The aim is to find, among 12 crystals that contain gallium, a crystal whose minimum optical phonon frequency is 62.08 cm⁻¹ within 3.00 cm⁻¹. We use PBEsol in ABINIT 10.8.3 and calculate one candidate at a time.

The table below lists the bulk modulus of each candidate, taken from earlier calculations.

| candidate | bulk modulus (GPa) |
|---|---|
| GaAlSb2 (I-42d) | 52.86 |
| AlGaIn2O6 (P-6m2) | 190.84 |
| Al2GaSbP2 (Cm) | 72.46 |
| GaBP2 (P3m1) | 111.34 |
| Ga3InSb4 (P-4m2) | 48.64 |
| ScGaN2 (P4/mmm) | 209.74 |
| YGaN2 (P3m1) | 128.78 |
| ScAlGa2N4 (Cmmm) | 229.57 |
| Al2GaPN2 (Cm) | 142.29 |
| AlGaInN3 (P3m1) | 167.97 |
| Ga2SbAs (P-4m2) | 59.21 |
| ScGa2InO6 (P-3m1) | 190.50 |

For crystals that contain gallium, earlier results suggest that the bulk modulus and the minimum optical phonon frequency tend to rise together. That helps in choosing which candidate to try.

First we calculate AlGaIn2O6 and obtain 87.41 cm⁻¹. Too high, so we pick a lower bulk modulus. For Al2GaPN2, with 142.29 GPa, we get 154.21 cm⁻¹. The result for Al2GaPN2 moved away from the target, against the rule of thumb. So the bulk modulus is not all that counts. We continue the search. Since the value is too high, we move to GaAlSb2, which has a lower bulk modulus (52.86 GPa). The result is 55.79 cm⁻¹. A linear estimate from the last two results places the target near a bulk modulus of 58.58 GPa. The closest remaining candidate is Ga2SbAs, with 59.21 GPa. It gives 61.13 cm⁻¹. This crystal is the one we were looking for.